**Finding the pressure that gives LaCuS2 (P2_1/c) the wanted volume per atom**

At which pressure does the volume per atom of LaCuS2 (P2_1/c) reach 18.861 Å³, within 0.100 Å³? I answer this question with PET-OMat-S+D3(BJ) calculations in UPET 0.3.1. For this question, I am limited to 0, 4, 8 and 16 GPa.

My first run is at 0 GPa. The result is 19.793 Å³. My result is too high at this point. Since pressure lowers the volume per atom, the next setting should be 4 GPa. It gives 18.858 Å³. This is within the tolerance, so the search ends here. Between the runs, an interpolation places exactly 18.861 Å³ at roughly 3.99 GPa.